**Matching a desired minimum direct gap across crystals of space group Pnma that contain sulfur**

The aim was to identify, among 13 crystals of space group Pnma that contain sulfur, a crystal whose minimum direct gap is 0.886 eV to within 0.200 eV, with each candidate calculated in turn by PBEsol in VASP 6.6.1.

The previously known mean atomic masses of the candidates are collected in the following table.

```json
[
  {"candidate": "LaScS3", "mean atomic mass (u)": 56.01},
  {"candidate": "MgAl2S4", "mean atomic mass (u)": 29.50},
  {"candidate": "CsSO2F", "mean atomic mass (u)": 43.19},
  {"candidate": "Sc2PbS4", "mean atomic mass (u)": 60.76},
  {"candidate": "TiSO5", "mean atomic mass (u)": 22.85},
  {"candidate": "BiSI", "mean atomic mass (u)": 122.65},
  {"candidate": "CaZrS3", "mean atomic mass (u)": 45.50},
  {"candidate": "CsCSN", "mean atomic mass (u)": 47.75},
  {"candidate": "LaLuS3", "mean atomic mass (u)": 82.01},
  {"candidate": "TlAgS", "mean atomic mass (u)": 114.77},
  {"candidate": "MgSO4", "mean atomic mass (u)": 20.06},
  {"candidate": "SnS", "mean atomic mass (u)": 75.38},
  {"candidate": "Li2S", "mean atomic mass (u)": 15.31}
]
```

In earlier results for crystals of space group Pnma that contain sulfur, crystals with a higher mean atomic mass mostly had a smaller minimum direct gap, which guides the selection here. A first calculation for LaScS3 gives 1.579 eV. As the result is too high, SnS was taken next because of its higher mean atomic mass, 75.38 u, and it gives 0.793 eV. SnS reaches 0.793 eV and thus meets the target, after a total of two runs.